### Which pressure gives Bi (P4/nmm) the wanted Fermi velocity

Runs with revPBE in FLEUR MaX-R8.1 determine at which pressure the Fermi velocity of Bi (P4/nmm) equals 13.369 ×10⁵ m/s, within 0.040 ×10⁵ m/s. A relaxation with PBE precedes these calculations and supplies the crystal structures. We can run calculations only at 0, 1.5, 3 and 4.5 GPa.

Starting at 0 GPa, the calculation gives 12.913 ×10⁵ m/s. The first run uses a setting at the end of the available range and gives a value that is too low. Only settings on one side remain, so the next run uses 1.5 GPa, which gives 13.258 ×10⁵ m/s. The result moves toward the target but falls short, so we continue to 3 GPa and obtain 13.370 ×10⁵ m/s. This value falls within the tolerance, and the search concludes. Between the runs, exactly 13.369 ×10⁵ m/s corresponds to about 2.99 GPa by interpolation.

The table below lists all runs described above in the order in which they were made.

| pressure (GPa) | mean Fermi velocity (×10⁵ m/s) |
|---|---|
| 0 | 12.913 |
| 1.5 | 13.258 |
| 3 | 13.370 |